Goal: a volume per atom of 10.99 Å³ (within 0.02 Å³) for ZrSiO4 (I4_1/amd), reached by changing the biaxial strain in the (110) plane. Calculations were done with r2SCAN+D3(BJ) in the unnamed plane-wave code. Runs were only possible at 0, +1.5, +3 and +4.5 %.

A first run was made at 0 % and gave 10.87 Å³. Because stretching a crystal usually gives it more volume and the last result was too low, the next setting followed directly: +3 %. Its run gave 11.13 Å³. Following a straight line through the last two points, the target should be reached near +1.4 %. We used +1.5 %, the nearest available setting, and obtained 11.00 Å³. With that, the target was met and the search was closed.